To find out at which strain along [111] under uniaxial stress the uniaxial stress of AlSb (zinc blende) equals -0.73 GPa to within 0.09 GPa, a series of PBEsol calculations was run in VASP 6.6.1. Only the settings -1, -0.5, +0.5 and +1 % were available for the runs.

Starting at -1 %, the calculation returns -0.90 GPa.

It is known that more stretching needs more tensile stress. As the current value was too low, this pointed towards -0.5 %, and that run returned -0.45 GPa. Neither -1 % nor -0.5 % meets the tolerance, although the target of -0.73 GPa lies between their results and the two settings are neighbours. The closest result is -0.90 GPa, from -1 %. Drawing a straight line between both results gives about -0.81 % for the target.